Selecting from crystals of three elements by their effective electron masses

The search concerns 12 crystals of three elements, and the goal is an effective electron mass of 0.388 mₑ, within 0.020 mₑ. With PBE in Elk 10.4.9, the candidates are calculated one at a time. Before these calculations, all structures were relaxed with PBEsol.

Each candidate has a band gap known from earlier calculations. These values appear in the following table.

```
candidate                  band gap (eV)
Cs3BrCl2 (Immm)                      4.6
Al2SbP (P-4m2)                       0.6
Al4AsP3 (P-43m)                      1.3
YAlN2 (P-4m2)                        0.9
Zn3Te2Se (I-4m2)                     1.1
In3AsP2 (I-4m2)                      0.3
ScGaN2 (P-4m2)                       2.0
ScInN2 (R-3m)                        1.9
LiAgS (half-Heusler)                 0.6
Al4Sb3As (P-43m)                     0.8
CaMg2As2 (P-3m1)                     1.2
BaTiO3 (cubic perovskite)            1.8
```

Previous results for crystals of three elements indicate that a larger band gap mostly comes with a larger effective electron mass. Candidates are chosen with this in mind.

The first candidate is Zn3Te2Se, whose effective electron mass comes out at 0.091 mₑ. Being too low, the value points to a larger band gap. Accordingly, ScGaN2 (2.0 eV) is calculated next, giving 0.307 mₑ. With the last value too low, Cs3BrCl2 is taken next, as its band gap (4.6 eV) is larger. The calculation yields 0.395 mₑ. Since this falls within the tolerance, the search is complete and this crystal is the answer.